## Locating a wanted shear modulus among crystals of space group P4/mmm that contain ruthenium

This section seeks, among 8 crystals of space group P4/mmm that contain ruthenium, a crystal whose shear modulus equals 119.0 GPa to within 3.0 GPa, with each candidate calculated in turn using PBE as implemented in SIESTA.

The table below gives the mean nearest-neighbour distance of the candidates, taken from earlier calculations.

| candidate | mean nearest-neighbour distance (Å) |
|---|---|
| Sc2AlRu | 2.85 |
| HgRu2Si | 2.61 |
| TaCo2Ru | 2.64 |
| NbCoRu2 | 2.70 |
| Cr2FeRuN | 2.04 |
| ScZrRu6C2 | 2.21 |
| CoRu2W | 2.67 |
| NiRu | 2.60 |

Earlier results for crystals of space group P4/mmm that contain ruthenium show that those with a larger mean nearest-neighbour distance mostly have a lower shear modulus, and this trend guides the choice of candidates.

The first crystal calculated is Sc2AlRu, which gives 59.5 GPa.

Since this is too low, a crystal with a smaller mean nearest-neighbour distance is taken next: NiRu, with a mean nearest-neighbour distance of 2.60 Å, which gives 118.3 GPa.

This is accordingly the crystal that the search set out to find.